The question was at which pressure the lattice parameter a of AlIn4P5 (Imm2) would be 4.0842 Å, with a tolerance of 0.0060 Å. It was answered by runs with MACE-MPA-0 in MACE 0.3.16. The runs were restricted to the following settings: 0, 2, 4, 6 and 8 GPa.

The run at 2 GPa came first and gave 4.1192 Å. The value so far was too high. Since pressure usually shortens the lattice parameters, the next run used 6 GPa, which gave 4.0586 Å.

A linear estimate from the last two runs gave about 4.3 GPa, and the calculation was therefore made at 4 GPa, the nearest setting, yielding 4.0878 Å. With this value inside the tolerance, the search was complete after three runs.